Target: a lattice parameter c of 8.170 Å for AlB2N3 (C2/m), within 0.009 Å. The pressure is varied, and each run is calculated with r2SCAN+rVV10 in VASP 6.6.1. Only the settings 0, 0.5, 1 and 1.5 GPa are accessible to the calculations.

The run at 0 GPa comes first and gives 8.355 Å.

As the value is too high and pressure usually shortens the lattice parameters, the next run uses 1 GPa. The result is 8.223 Å.

A straight line through the last two runs reaches the target at about 1.40 GPa. The nearest available setting, 1.5 GPa, gives 8.168 Å.

This is within tolerance of the target, 8.170 Å, and the search ends after three runs.